# Searching crystals of space group P6_3/m for a chosen volume per atom

This search goes through 12 crystals of space group P6_3/m to find a volume per atom of 10.4 Å³, within 0.9 Å³. One candidate is calculated at a time, using PBE in VASP 6.6.1. For each candidate, the mean atomic mass is already available:

| candidate | mean atomic mass (u) |
|---|---|
| GdH3O3 | 29.75 |
| CeH3O3 | 27.31 |
| TlMo3Te3 | 125.00 |
| Nd3NiB3C3 | 55.99 |
| Ge3As4 | 73.94 |
| LaBr3 | 94.66 |
| Nd3Fe3Sb7 | 111.74 |
| Si3As4 | 54.85 |
| Mg3Mn6Ge5 | 54.69 |
| Cs2TiGe3O9 | 45.04 |
| Sn3As4 | 93.69 |
| HfCo3C4 | 50.42 |

Previous results for crystals of space group P6_3/m suggest a link: a higher mean atomic mass mostly comes with a larger volume per atom. The choice of candidates follows this.

The first calculation, for Cs2TiGe3O9, gives 16.3 Å³.

Since the value is too high, CeH3O3 is chosen next for its lower mean atomic mass, 27.31 u. It gives 10.1 Å³.

That settles it: this is the crystal that was looked for.